The share of Sb replaced by Au that gives Sb (R-3m) a chosen lattice parameter a

At what share of Sb replaced by Au does the lattice parameter a of Sb (R-3m) come to 4.305 Å, within a tolerance of 0.003 Å? Calculations with r2SCAN in the unnamed plane-wave code are used to find out. Calculations for this entry are available only at 0, 1.85, 3.12 and 6.25 %.

The opening run is made at 6.25 % and comes out at 4.284 Å. The opening run sat at the end of the available range and fell short of the target. Only one direction is left to try, so 1.85 % follows, with a result of 4.313 Å.

A straight line through the last two runs reaches the target at about 3.1 %. The nearest available setting is 3.12 %, which gives 4.298 Å. The search ends without a setting inside the tolerance. The target of 4.305 Å lies between the results for 1.85 % and 3.12 %, which are neighbours among the available settings, but both miss it. The closest is 3.12 %, with 4.298 Å. Interpolating linearly between them places the target at roughly 2.5 %.